Search among films that contain silicon for a target work function

Which of 12 films that contain silicon has a work function of 4.763 eV, within 0.040 eV? Candidates are calculated one at a time with PBEsol in the unnamed plane-wave code. The mean nearest-neighbour distance of each candidate is known from earlier calculations. The values are listed below.

<table>
<tr><th>candidate</th><th>crystal structure</th><th>film</th><th>mean nearest-neighbour distance (Å)</th></tr>
<tr><td>SiC(11-20)</td><td>R3m</td><td>7.7 Å</td><td>1.75</td></tr>
<tr><td>Al6Ni5Ru5Si4(110)</td><td>–</td><td>10 Å, Si at the surface</td><td>2.46</td></tr>
<tr><td>ThCo2Si2(100)</td><td>I4/mmm</td><td>4.0 Å</td><td>2.27</td></tr>
<tr><td>LaMnSi2(001)</td><td>Cmcm</td><td>8.0 Å</td><td>2.51</td></tr>
<tr><td>ThRhSi3(100)</td><td>I4mm</td><td>8.5 Å</td><td>2.49</td></tr>
<tr><td>VCo2WSi2(010)</td><td>Pmc2_1</td><td>6.8 Å</td><td>2.32</td></tr>
<tr><td>Si5Ge4C(100)</td><td>Imm2</td><td>5.6 Å</td><td>2.18</td></tr>
<tr><td>CoPtSi2(010)</td><td>Pmc2_1</td><td>5.9 Å</td><td>2.26</td></tr>
<tr><td>MnSi(001)</td><td>P2_13</td><td>4.5 Å</td><td>2.33</td></tr>
<tr><td>YCuAgSi2(100)</td><td>–</td><td>8 Å, Ag at the surface</td><td>2.47</td></tr>
<tr><td>Ni3SiGe2(001)</td><td>–</td><td>9 Å, Si at the surface</td><td>2.29</td></tr>
<tr><td>Si2Ge2SnPbN8(100)</td><td>–</td><td>14 Å, Pb at the surface</td><td>1.82</td></tr>
</table>

Earlier results are available for films that contain silicon. They show that the work function mostly falls as the mean nearest-neighbour distance rises, so a larger mean nearest-neighbour distance points to a smaller work function. This guides the selection. For MnSi(001), the first candidate, the work function is 4.461 eV. Since the value is too low, Si5Ge4C(100) is taken next for its smaller mean nearest-neighbour distance of 2.18 Å. The result is 4.713 eV. The value lies below the target. The next choice is Si2Ge2SnPbN8(100), with a smaller mean nearest-neighbour distance of 1.82 Å. It gives 5.310 eV. By the search rule and the results so far, the wanted crystal should have a mean nearest-neighbour distance from 1.82 Å to 2.18 Å. Among the untried candidates, none has a mean nearest-neighbour distance in this range. The search therefore ends here. The closest result is 4.713 eV, obtained for Si5Ge4C(100).